Which biaxial strain in the (0001) plane brings the maximum zone-centre phonon frequency without LO shift of ZnSnO3 (R-3) to 579.0 cm⁻¹? We accept results within 0.8 cm⁻¹. Each run is done with UPET at the PET-OMat-S level. Only the settings 0, +0.5, +1 and +1.5 % are available for runs.

We start at 0 %. The result is 583.5 cm⁻¹. The opening run used one end of the settings. Its value is above what we want. Only the settings on one side can help now. With +0.5 %, the result is 578.5 cm⁻¹. That is close enough to 579.0 cm⁻¹. We stop after two runs.